Finding a crystal with a chosen formation energy among crystals that contain aluminium

We have 11 crystals that contain aluminium and want one whose formation energy is -0.597 eV/atom, give or take 0.050 eV/atom. We calculate the formation energy for one candidate after another with PET-OMat-S in UPET 0.3.1.

From earlier calculations we already have the mean nearest-neighbour distance of each candidate, and we put them in a table.

<table>
<tr><th>candidate</th><th>mean nearest-neighbour distance (Å)</th></tr>
<tr><td>MnAlCo2 (P4_2/mmc)</td><td>2.45</td></tr>
<tr><td>AlPtW6 (Pm-3)</td><td>2.56</td></tr>
<tr><td>YScAl2N4 (P4/mmm)</td><td>2.15</td></tr>
<tr><td>Al2Ga2P3Cl3 (C2)</td><td>2.37</td></tr>
<tr><td>Eu2AlHg (Heusler)</td><td>3.34</td></tr>
<tr><td>Al2InBi3 (P3m1)</td><td>2.82</td></tr>
<tr><td>Al2InBiAs2 (P3m1)</td><td>2.59</td></tr>
<tr><td>Al8AgAu4Pt3 (P1)</td><td>2.55</td></tr>
<tr><td>NaLiAl2Se4 (C222_1)</td><td>2.47</td></tr>
<tr><td>YScAlN3 (C2/m)</td><td>2.16</td></tr>
<tr><td>AlCo2Pt (Pmmm)</td><td>2.50</td></tr>
</table>

Earlier results for crystals that contain aluminium show that those with a larger mean nearest-neighbour distance mostly have a higher formation energy. We use that to pick which candidate to try.

The first candidate is AlPtW6, which gives -0.037 eV/atom. The result is above the target, so we go for a smaller mean nearest-neighbour distance. With YScAlN3, at 2.16 Å, we get -1.503 eV/atom. That is too low, so we pick a crystal with a larger mean nearest-neighbour distance: Al8AgAu4Pt3, at 2.55 Å, which gives -0.574 eV/atom. That is the one we want, so we stop the search after three runs.